## Strain along [100] under uniaxial stress required for a target minimum direct gap in K2TaNbO6 (P4mm)

To find the strain along [100] under uniaxial stress giving K2TaNbO6 (P4mm) a minimum direct gap of 4.19 eV (tolerance 0.01 eV), a series of HSE06@PBE calculations was run in GPAW. The calculations were performed on structures previously relaxed with PBE. Only the settings -1.5, -0.75, 0, +0.75 and +1.5 % can be run.

A first calculation at 0 % yields 4.28 eV. The result exceeds the target. A second run at +0.75 %, needed to establish the direction, yields 4.24 eV. A linear estimate from the last two points puts the target near +1.69 %. The run at +1.5 %, the closest available setting, gives 4.19 eV. This is within the tolerance, and the search ends.